## Step by step: reaching a chosen minimum direct gap in ZrO2 (P2_1/c) by changing the biaxial strain in the (001) plane

Here we search for the biaxial strain in the (001) plane that gives ZrO2 (P2_1/c) a minimum direct gap of 5.552 eV, with a tolerance of 0.006 eV, by running HSE06@PBE calculations in GPAW. The structures used here were relaxed beforehand with PBE, another method. Runs are available at 0, +0.75, +1.5 and +2.25 % and at no other settings.

To begin, we try +2.25 %. The result is 5.521 eV.
The value from the first run, made at the end of the range, is too low. The remaining settings all lie on one side, so +0.75 % comes next. It yields 5.596 eV.
The straight line through our last two points crosses the target near +1.63 %. Running at +1.5 %, the closest setting, gives 5.556 eV.
This is within the tolerance of the target, so the search ends here after three runs.